## A prescribed band gap for AlGa2InO6 (P-3m1) and the biaxial strain in the (10-10) plane required to reach it

It is asked at which biaxial strain in the (10-10) plane the band gap of AlGa2InO6 (P-3m1) reaches 1.88 eV, within 0.01 eV. The question is answered by calculations with PBEsol in GPAW 26.7.0. All calculations were performed on structures that had been relaxed with PBE beforehand. The settings open to calculation are restricted to -1.5, -0.75, 0, +0.75 and +1.5 %.

The first run, at 0 %, gives 1.90 eV.

Because the value is too high and the direction of the required change is not yet known, a second calculation is performed at −1.5 %. The result is 2.00 eV.

The change was in the wrong sense, and the setting is therefore moved to the other side, to +1.5 %, where 1.76 eV is obtained.

With the target enclosed by the runs at 0 % and +1.5 %, the intermediate setting +0.75 % is chosen next. It gives 1.83 eV.

Although the results for the neighbouring settings 0 % and +0.75 % lie on either side of the target of 1.88 eV, both fall outside the tolerance. The best available result is therefore that for 0 %, namely 1.90 eV. If the result is assumed to vary linearly between 0 % and +0.75 %, the target corresponds to about +0.21 %.